## Films that contain aluminium: locating a target ionisation energy

Among 11 films that contain aluminium, the one sought has an ionisation energy of 8.3 eV, allowing 0.1 eV. Its ionisation energy is obtained candidate by candidate with r2SCAN in GPAW. Earlier calculations give the band gap of each candidate, as listed below.

```
candidate        crystal structure    film  band gap (eV)
InAlN2(11-20)                 P3m1   8.3 Å           1.11
Al2InSb3(010)                 Imm2   6.7 Å           0.23
AlGaS3(001)                   C2/m   6.8 Å           2.42
AlP(11-20)                wurtzite   7.7 Å           2.30
AlB2N3(010)                     Cc   4.0 Å           3.05
AlInSbP(11-20)                 R3m   6.5 Å           0.67
AlGaBAs3(11-20)               P3m1   5.8 Å           0.53
Al4SbAs3(010)                   Cm   6.2 Å           0.51
Al2PN(100)                   P-4m2  12.4 Å           0.99
Al2InBi2As(010)                 Cm   4.5 Å           1.52
Al2Ge2O7(001)                 C2/c   9.1 Å           4.22
```

Among films that contain aluminium, a larger band gap has mostly gone with a higher ionisation energy in earlier results, and the search uses this to choose. For Al2InBi2As(010), the first candidate, the calculation gives 5.0 eV. Since the result falls short of the target, AlB2N3(010) follows, its band gap being larger at 3.05 eV. The result is 6.0 eV. The value is below the target. A candidate with a larger band gap, Al2Ge2O7(001) at 4.22 eV, gives 8.3 eV. That value meets the target of 8.3 eV, so this crystal is the one looked for.